We have 10 crystals of space group P-3m1. We want one with a maximum zone-centre phonon frequency without LO shift of 271 cm⁻¹, give or take 20 cm⁻¹. Each candidate is calculated separately with PET-OMAD-S in UPET 0.3.1. Here are the candidates with their mean atomic mass. These values are known in advance.

| candidate | mean atomic mass (u) |
|---|---|
| ZrHf2C2N | 81 |
| BaMg2Bi2 | 121 |
| Sr2CaTe3 | 100 |
| Hf2MoN3 | 82 |
| Ta2NbC3 | 82 |
| Li2W3O9 | 51 |
| Cu3Pt2 | 116 |
| CaCd2Sb2 | 102 |
| WMoN2 | 77 |
| Ge2C | 52 |

Earlier work on crystals of space group P-3m1 gives us a hint. If the mean atomic mass is higher, the maximum zone-centre phonon frequency without LO shift is mostly lower. We follow this hint when choosing. We start with Ge2C. The calculation gives 655 cm⁻¹. The result is above what we want. We turn to Hf2MoN3, which has a higher mean atomic mass of 82 u. Its calculation gives 585 cm⁻¹. This result is too high. So we pick a crystal with a higher mean atomic mass. We choose Cu3Pt2, whose mean atomic mass is 116 u. It gives 259 cm⁻¹. This is the crystal we were looking for. The search stops here.